Our question: at what strain along [0001] under uniaxial stress does the mean nearest-neighbour distance of MgGeN2 (P3m1) reach 1.9006 Å, within 0.0007 Å? We answer it with MACE-MPA-0 calculations in MACE 0.3.16. Our choice is limited to -1.5, 0, +1.5 and +3 %. Any other setting is outside what we can compute.

Run one, at 0 %, gives 1.8958 Å. So far the value is too low. Since stretching a crystal usually moves its atoms apart, the search moves to +3 %. That run gives 1.9050 Å.

Draw a straight line through the last two runs. It reaches the target at about +1.6 %. The nearest available setting is +1.5 %. It gives 1.9002 Å. This is close enough to the target of 1.9006 Å. We stop here.